Runs with PET-OMAD-S in UPET determine the share of P replaced by As at which AlP (R-3m) has a density of 2.27 g/cm³, within 0.06 g/cm³. Only the settings 0, 25, 50, 75 and 100 % are available for this search.

The first run, at 75 %, gives 3.27 g/cm³. The result lies above the target. A second run at 25 % shows the direction and gives 2.64 g/cm³. The direction is right, the step too small. The next run, at 0 %, gives 2.29 g/cm³. The value falls within the tolerance of the target, which ends the search.